## Mean nearest-neighbour distance of CdHgSeS (R3m) as a function of pressure

Calculations with Stillinger-Weber in LAMMPS are used to locate the pressure at which the mean nearest-neighbour distance of CdHgSeS (R3m) equals 2.5456 Å to within 0.0030 Å. Runs are available only at 0, 1, 2 and 4 GPa.

A first calculation at 0 GPa yields 2.5590 Å. The current value is too high, and pressure usually brings the atoms closer together. This points to 1 GPa as the next setting. It gives 2.5454 Å.

This meets the target of 2.5456 Å within the allowed deviation. No further runs are needed. The exact target of 2.5456 Å would lie near 0.99 GPa, judging by interpolation between runs.